The pressure at which the Fermi velocity of TiCu (P4/nmm) comes to 3.98 ×10⁵ m/s, within 0.01 ×10⁵ m/s, is sought. Calculations were performed with LDA in CP2K 2026.2. No settings other than 0, 3, 6 and 12 GPa were considered in the calculations.

The value obtained in the first run, at 0 GPa, is 3.92 ×10⁵ m/s. The extreme setting used first gave too low a value. Consequently, only the settings on one side were left to be tried, and the run with 6 GPa followed, yielding 4.04 ×10⁵ m/s. By a linear estimate from the last two runs, the target lies at about 3.0 GPa. The run is made at the nearest available setting, 3 GPa, and gives 3.98 ×10⁵ m/s. This value lies within the tolerance, so the search was concluded after three runs.